At what biaxial strain in its plane is the band gap of MoS2 (single layer) equal to 1.124 eV, within 0.040 eV? r2SCAN calculations in VASP 6.6.1 give the answer. Calculations can be done at -1.2, 0, +1.2 and +2.4 % and at no other setting.

First run: 0 %, result 1.695 eV. That is too high, and one run does not show which way to go. A second run at -1.2 % gives 1.920 eV.

A straight line through the last two runs reaches the target at about +3.0 %. The nearest available setting is +2.4 %, which gives 1.143 eV. This meets the target of 1.124 eV within the tolerance, and the search ends after three runs.

For reference, the runs above are listed here in the order they were done.

| strain (%) | band gap (eV) |
|---|---|
| 0 | 1.695 |
| -1.2 | 1.920 |
| 2.4 | 1.143 |